Biaxial strain in the (001) plane and the mean nearest-neighbour distance of NiPt3Si4 (Cmc2_1)

The task is to find the biaxial strain in the (001) plane that brings the mean nearest-neighbour distance of NiPt3Si4 (Cmc2_1) to 2.3798 Å. A deviation of up to 0.0010 Å is accepted. We use SevenNet-0 in SevenNet. Only the settings -3, -2, -1 and 0 % are available for runs.

At 0 %, the first run yields 2.3901 Å. A value that is too high calls for a change of setting. Since stretching a crystal usually moves its atoms apart, the change went toward -2 %. This gave 2.3772 Å. The runs at -2 % and 0 % bracket the target. So we try -1 %, which lies between them. The result is 2.3826 Å. The search stops here with no match. The results for -2 % and -1 % enclose the target of 2.3798 Å, but neither is close enough. Of the two, -2 % is closer, with 2.3772 Å. A linear estimate puts the target at about -1.5 %.